# Search over strain along [110] under uniaxial stress for a target volume per atom of YInN2 (P4/nmm)

To find the strain along [110] under uniaxial stress giving YInN2 (P4/nmm) a volume per atom of 14.01 Å³ (tolerance 0.01 Å³), a series of PBE calculations was run in VASP 6.6.1. Settings other than -1.6, -0.8, 0, +0.8 and +1.6 % cannot be run.

At 0 %, the calculated value is 13.96 Å³.

The last value is too low. Because stretching a crystal usually gives it more volume, the search moves to +0.8 %. The result there is 14.01 Å³. This is within the tolerance, and the search ends.